## Adjustment of biaxial strain in the (0001) plane to reach a chosen mean nearest-neighbour distance for AgPtRu2 (P3m1)

At which biaxial strain in the (0001) plane the mean nearest-neighbour distance of AgPtRu2 (P3m1) reaches 2.63 Å, within 0.01 Å, is determined below by a series of PBEsol calculations in VASP. The available runs are restricted to the settings -3, -1.5, 0, +1.5 and +3 %.

At 0 %, the first run yields 2.65 Å. The last value was too high. Because stretching a crystal usually moves its atoms apart, the search continued at -3 %, where the value is 2.61 Å. The last two results, joined by a straight line, reach the target at roughly -1.5 %. At -1.5 %, the nearest available setting, the result is 2.63 Å. The result agrees with the target of 2.63 Å within the tolerance, so no further run is needed.